Problem: determine the strain along [1-100] under uniaxial stress that gives Ti (P6/mmm) a uniaxial stress of −3.60 GPa ± 0.30 GPa. Method: PET-MAD-S 1.6, as run in UPET. For this question, the available settings are -2.4, -1.2, +1.2 and +2.4 % only.

Starting at +2.4 %, the calculation gives 3.33 GPa. Result so far: too high. Physical basis for the next step: more stretching needs more tensile stress. Next setting: +1.2 %, giving 1.70 GPa. A straight line through the last two runs reaches the target at about −2.7 %. The nearest available setting is −2.4 %, which gives −3.44 GPa. This meets the target of −3.60 GPa within the tolerance. The search is complete.